Searching crystals of space group R3m for a chosen maximum zone-centre phonon frequency without LO shift

Out of 16 crystals of space group R3m, which one comes to a maximum zone-centre phonon frequency without LO shift of 450.8 cm⁻¹, within 20.0 cm⁻¹? We check the candidates one after another with PBE in VASP.

The bulk modulus of every candidate is known from previous calculations. Here they are:

```
candidate    bulk modulus (GPa)
Mg2Cd2Te3Se                36.7
CuSbSO                     70.5
Al5As3P2                   73.1
Ti2Si3C5                  185.3
Ga2In3Sb4As                41.2
CsKICl                     11.1
Al5AsP4                    79.4
GeSnS2                     36.4
GaInSb2                    39.7
Al2In3As4P                 57.1
Mg2Zn2HgTe5                37.0
Si3C                       95.4
Cd5Te2Se2S                 40.8
AlInHgO4                  147.3
Mg2ZnHgTe4                 35.7
AlGaSbP                    60.5
```

Among crystals of space group R3m, a higher bulk modulus has mostly gone together with a higher maximum zone-centre phonon frequency without LO shift in earlier results. That helps decide which candidate to try. The search begins with AlInHgO4, giving 646.9 cm⁻¹. That is too high, so the next pick has a lower bulk modulus: Si3C, at 95.4 GPa. It gives 700.7 cm⁻¹. Contrary to the rule of thumb, Si3C takes us further from the target. The bulk modulus is clearly not the whole story, but the search continues. A candidate with a lower bulk modulus should bring the value down. The next one is Mg2Zn2HgTe5, whose bulk modulus is 37.0 GPa, and it gives 273.7 cm⁻¹. The last two results, joined by a straight line, reach the target at a bulk modulus of about 61.2 GPa. Among the remaining crystals, AlGaSbP is nearest with 60.5 GPa, giving 362.1 cm⁻¹. Drawing a straight line through the last two points suggests a bulk modulus of roughly 84.1 GPa. The nearest remaining candidate is Al5AsP4 (79.4 GPa), which gives 458.7 cm⁻¹. That settles it: this crystal is the one we were after.